Which of 9 crystals of space group P6_3mc has an elastic constant C12 of 33.9 GPa, within 4.0 GPa? Candidates are calculated one by one with PBE in GPAW 26.7.0.

Earlier calculations supply formation energy for all candidates, listed below.

```
candidate,formation energy (eV/atom)
ZnS,-0.8233
VGaC2,0.4152
MoSiC2,0.2870
NbGaC2,0.3123
TaGaC2,0.2806
CaGa2GeTe,-0.4643
ZnHgS2,-0.4659
Ge3C,0.5620
Zn3Te2Se,-0.5211
```

The choice follows a trend seen before in crystals of space group P6_3mc. A higher formation energy there mostly means a higher elastic constant C12.

Starting point VGaC2, result 134.1 GPa.

This is too high, so a crystal with a lower formation energy comes next: Zn3Te2Se, whose formation energy is −0.5211 eV/atom. It gives 34.1 GPa.

This crystal is the one the search was looking for.